**A target surface energy among films with (110) faces**

This section seeks, among 12 films with (110) faces, one whose surface energy is 0.5 J/m² within 0.1 J/m². Each candidate is calculated in turn with PET-OMAD-S+D3(BJ) in UPET 0.3.1. From earlier calculations, the mean nearest-neighbour distance is available for every candidate. These values appear in the table that follows.

| candidate | crystal structure | film | mean nearest-neighbour distance (Å) |
|---|---|---|---|
| InAs(110) | zinc blende | 4.3 Å | 2.5928 |
| NaLiCl2(110) | P4/mmm | 13.4 Å | 2.5615 |
| TaAlO4(110) | C2/m | 7.2 Å | 1.7915 |
| TiO2(110) | rutile | 13.1 Å | 1.8569 |
| GaCuSe2(110) | I-42d | 9.9 Å | 2.3462 |
| HfO2(110) | Pca2_1 | 10.9 Å | 2.0280 |
| InN(110) | zinc blende | 5.3 Å | 2.0849 |
| ScInN2(110) | P4/mmm | 11.3 Å | 2.2226 |
| LiBO2(110) | I-42d | 6.0 Å | 1.5272 |
| BaTe(110) | rock salt | 9.8 Å | 3.3351 |
| GaAs(110) | Pa-3 | 9.7 Å | 2.4139 |
| Mg3ZnO4(110) | P4/mmm | 10.7 Å | 2.0864 |

Earlier results for films with (110) faces show that those with a larger mean nearest-neighbour distance mostly have a lower surface energy. This guides the choice among the candidates. With Mg3ZnO4(110) as the first candidate, the result is 1.4 J/m². The result is too high, so the next candidate should have a larger mean nearest-neighbour distance: NaLiCl2(110), at 2.5615 Å, which gives 0.3 J/m². According to a linear estimate from the last two results, the target lies at a mean nearest-neighbour distance of about 2.4751 Å. Among those left, GaAs(110) is nearest (2.4139 Å) and gives 1.0 J/m². After three runs, the search ends without a match. Going by the results so far and the rule that guided the search, the wanted crystal should have a mean nearest-neighbour distance between 2.4139 Å and 2.5615 Å, yet none of the untried candidates falls in that range. The closest result was that of NaLiCl2(110), with 0.3 J/m².